## The volume per atom of crystals that contain aluminium: a search for a target value

The question is this. Which of 10 crystals that contain aluminium has a volume per atom of 21.442 Å³, within 0.400 Å³? The volume per atom is calculated for one candidate at a time, with r2SCAN in the unnamed plane-wave code.

The table gives the mean atomic mass of each candidate. These values are known in advance.

```json
[
  {"candidate": "Mg3AlGaO6", "structure": "R3m", "mean atomic mass (u)": 24},
  {"candidate": "Al2GaB3P6", "structure": "P3m1", "mean atomic mass (u)": 28},
  {"candidate": "AlGaPN", "structure": "P222_1", "mean atomic mass (u)": 35},
  {"candidate": "Y2Sc3Al2InN8", "structure": "Pmm2", "mean atomic mass (u)": 37},
  {"candidate": "YAl2InO6", "structure": "Cm", "mean atomic mass (u)": 35},
  {"candidate": "Al2GaN3", "structure": "P6_3mc", "mean atomic mass (u)": 28},
  {"candidate": "GaAl3As4", "structure": "P-43m", "mean atomic mass (u)": 56},
  {"candidate": "NaMgAlO3", "structure": "C2/c", "mean atomic mass (u)": 20},
  {"candidate": "Al2GaB3N6", "structure": "P3m1", "mean atomic mass (u)": 20},
  {"candidate": "LaAl2GaO6", "structure": "R3", "mean atomic mass (u)": 36}
]
```

The choice is guided by a trend. For crystals that contain aluminium, those with a higher mean atomic mass mostly show a larger volume per atom.

A first calculation, for YAl2InO6, gives a volume per atom of 11.286 Å³. Too low. We move to a higher mean atomic mass and select GaAl3As4, with 56 u. There the value is 22.858 Å³. This is too high. The next candidate should have a lower mean atomic mass. We take Y2Sc3Al2InN8, with a mean atomic mass of 37 u. It gives 11.701 Å³. The search ends here without a match. The results so far, together with the rule that guided the search, place the wanted crystal at a mean atomic mass between 37 u and 56 u. None of the untried candidates lies in that range. The closest result was that of GaAl3As4, at 22.858 Å³.